Selecting from crystals that contain tantalum by band gap

We have 8 crystals that contain tantalum and want one with a band gap of 3.5 eV, allowing 0.1 eV. Calculations with LAK in VASP 6.6.1 are made for one candidate at a time. The atomic positions and cell shapes come from an earlier relaxation with PBE.

The following table gives the mean atomic mass of all candidates, known before the search begins.

```
candidate  structure  mean atomic mass (u)
HfTaFe4       P6_3mc                 97.14
Ta2VN3           P-6                 75.81
Ca2ScTaO6       Pmm2                 40.21
CaMg4Ta        P-6m2                 53.04
TaNbO5        Pmc2_1                 50.55
Hf2TiTaO8       P2/m                 59.48
LuScTa2O8        I-4                 59.15
LuTaO4         P-4m2                 69.99
```

For crystals that contain tantalum, earlier results suggest that mean atomic mass and band gap mostly move in opposite directions. A candidate with a higher mean atomic mass is therefore likely to have a smaller band gap, and we choose accordingly.

The first candidate is Hf2TiTaO8, and its band gap comes out as 0.0 eV.

The value lies below the target. Moving to a lower mean atomic mass, we calculate Ca2ScTaO6, whose mean atomic mass is 40.21 u, and get 3.5 eV.

That is close enough to the target of 3.5 eV, so this crystal is our answer.